Determination of the biaxial strain in the (010) plane that sets the band gap of W3MoSe8 (Pmm2)

Target: a band gap of 0.822 eV for W3MoSe8 (Pmm2), within 0.004 eV. Parameter: biaxial strain in the (010) plane. Method: vdW-DF in SIESTA 5.4.2. The crystal structures had been relaxed with PBE+D3(BJ) before these calculations. Runs are limited to -1.5, -0.75, 0, +0.75 and +1.5 %.

The search starts at 0 %, with a result of 0.857 eV. The result exceeds the target. A second run at +0.75 %, needed to establish the direction, yields 0.838 eV. A linear estimate from the last two points puts the target near +1.38 %. The run at +1.5 %, the closest available setting, gives 0.819 eV. This meets the target of 0.822 eV within the tolerance, and the search stops here.